Calculations with PBEsol in Quantum ESPRESSO 7.5 are used to track down the thickness of a film with (110) faces at which the minimum direct gap of HgSe (zinc blende) comes to 0.63 eV, allowing a margin of 0.02 eV. Because runs can only be performed at 6.6, 8.8, 10.9 and 13.1 Å, the question comes down to choosing among these settings.

Starting at 10.9 Å, the calculation returns 0.26 eV.

Too low, then. With just one result there is no telling which way to turn, so the search tries 6.6 Å next and obtains 0.63 eV.

This is within the tolerance of the target value, so no further runs are needed.